### Candidates with a given bulk modulus from crystals that contain bismuth

Among 12 crystals that contain bismuth, one with a bulk modulus within 4 GPa of 68 GPa is sought. Calculations with MACE-MPA-0 in MACE are run for one candidate at a time.

From earlier calculations, the candidates have the following values of the formation energy.

\begin{tabular}{lrr}
\hline
candidate & structure & formation energy (eV/atom) \\
\hline
AgSnBi & R-3m & 0.0437 \\
Sc3BBi & Pm-3m & -0.5396 \\
AgAuBi2 & Immm & 0.0522 \\
Ga3BiSbP & Cm & -0.1568 \\
K2NbBiO6 & R3 & -1.9392 \\
Zr2InBiTe2 & P-4m2 & -0.5607 \\
KBiO2 & R-3m & -1.4659 \\
Ga2InBiO6 & P-3m1 & -1.7329 \\
Gd4BiSbO4 & Pmmn & -2.7567 \\
GaIn2BiSb2 & Imm2 & -0.0722 \\
Sc3BiO6 & R-3 & -3.0477 \\
AlInBi2 & R-3m & 0.1093 \\
\hline
\end{tabular}

The choice of candidates follows a pattern seen in earlier results for crystals that contain bismuth: a higher formation energy mostly comes with a lower bulk modulus.

1. A first calculation for GaIn2BiSb2 yields a bulk modulus of 40 GPa.
2. Too low. The search turns to Zr2InBiTe2, whose formation energy of -0.5607 eV/atom is lower, and finds 84 GPa.
3. A straight line through the last two results puts the target at a formation energy of about -0.3831 eV/atom. Of the remaining candidates, Sc3BBi comes nearest (-0.5396 eV/atom), and it gives 65 GPa.

With this result, the search has found its crystal.